Which of 9 crystals that contain nickel has a quasiparticle mass enhancement of 2.7, to within 0.1? I answer it with PBEsol+DMFT in w2dynamics 1.1.5 on the bands of Quantum ESPRESSO 7.5, one candidate after another. The structures come from an earlier relaxation with r2SCAN, not with the method used here. The calculations assume a paramagnet at 600 K.

The maximum instantaneous d-shell moment of each candidate is known from earlier calculations and appears in the table below.

| candidate | max. instantaneous moment of a d shell (μB) |
|---|---|
| InNiAu2 (I-4m2) | 1.0 |
| LaNiO3 (R-3c) | 1.3 |
| Ni4AgSn2Sb (I4/mmm) | 0.9 |
| AlNi (R-3m) | 1.0 |
| NiPd2IrSi4 (Pm) | 1.0 |
| Ni3C (R-3c) | 1.1 |
| In3Ni2Au (Cmmm) | 1.0 |
| Ni4Sn2BiSb (I4/mmm) | 1.0 |
| NiAuO2 (R-3m) | 1.8 |

For crystals that contain nickel, earlier results show the maximum instantaneous d-shell moment and the quasiparticle mass enhancement mostly rising together. I use this to pick the next candidate.

For AlNi, the first candidate, the quasiparticle mass enhancement comes out at 1.2.

Too low, so I move to a larger maximum instantaneous d-shell moment. LaNiO3 has 1.3 μB and comes out at 2.6.

This meets the target 2.7 within the tolerance, and the search ends with this crystal.